The target is a band gap of 1.400 eV for NaBiS2 (R-3m), within 0.010 eV. The corresponding biaxial strain in the (0001) plane is located by a sequence of PBE calculations in GPAW. The available runs are restricted to -1.6, -0.8, 0, +0.8 and +1.6 %, and no intermediate settings can be computed.

At 0 %, the first calculation yields 1.423 eV. The value exceeds the target. Since one run does not indicate the direction of change, a second calculation is made at +1.6 %. It gives 1.298 eV. The results at 0 % and +1.6 % lie on opposite sides of the target. At +0.8 %, between these two settings, the value is 1.360 eV. No available setting meets the tolerance. The neighbouring settings 0 % and +0.8 % bracket the target of 1.400 eV, and of these 0 % comes closest, with 1.423 eV. Interpolating linearly between them gives an estimate of about +0.29 %.